Crystals of space group P3m1: screening by formation energy

This section searches 14 crystals of space group P3m1 for one whose formation energy is -1.333 eV/atom, within 0.030 eV/atom. Each candidate is calculated separately with PBE in VASP.

Known values of the mean atomic mass for all candidates are given in the table.

```
candidate	mean atomic mass (u)
LiGaTeS	59.1
AlCoCu	49.8
Zr2GeSn	93.4
Cd2AsI	106.7
Ti3Nb5C4	54.7
MgCd5Se3S3	76.6
NbCrMo4N6	51.1
VWCO	65.7
Hg2BiBr	172.5
CoNiRuSi6	43.0
MgCo2O3	31.7
CuAu2Sn	144.0
Ag5Hg	123.3
NaCu4S3O	43.3
```

For crystals of space group P3m1, a higher mean atomic mass has in earlier results usually been accompanied by a higher formation energy. The next candidate was selected accordingly.

MgCd5Se3S3 is calculated first and gives -0.734 eV/atom. The result lies above the target, so MgCo2O3, whose mean atomic mass is lower at 31.7 u, is calculated next. It yields -1.320 eV/atom. Its value lies within the tolerance, and it is thus the crystal sought.